## Searching among crystals of four elements for a crystal with a prescribed formation energy

Which of 13 crystals of four elements has a formation energy of -0.56 eV/atom, to within 0.10 eV/atom? To answer this, the formation energy is calculated candidate by candidate with PBE, using CP2K.

Values of the volume per atom from earlier calculations are available for all candidates and are listed below.

| candidate | volume per atom (Å³) |
|---|---|
| ZnSiBi2O6 (R3) | 12.150 |
| AlGa3SbN3 (P3m1) | 15.892 |
| ZrHfTi2Si4 (Pmmm) | 16.277 |
| AlCuSeS (Cc) | 20.492 |
| HfTi3Si2Ge2 (Fmmm) | 16.285 |
| Sr2ZrTiO6 (P4mm) | 13.685 |
| W2MoS6O3 (Cmmm) | 23.094 |
| Zn3Hg5SeS7 (P3m1) | 24.919 |
| Sr2TaInO6 (C2/m) | 13.889 |
| Ba2TaAlO6 (P4/mmm) | 13.263 |
| Hf2ZnHgO6 (R-3) | 12.515 |
| Y2GaInO6 (P-6m2) | 13.724 |
| AlMo4P2C (P-3m1) | 14.207 |

For crystals of four elements, earlier results indicate that a larger volume per atom mostly comes with a higher formation energy, so the next candidate is picked accordingly. The search starts with Hf2ZnHgO6, whose formation energy is calculated to be -2.43 eV/atom. Because the last result is too low, we move to HfTi3Si2Ge2, whose volume per atom of 16.285 Å³ is larger. The calculation yields -0.47 eV/atom. This crystal thus meets the target within the tolerance, which concludes the search after two runs.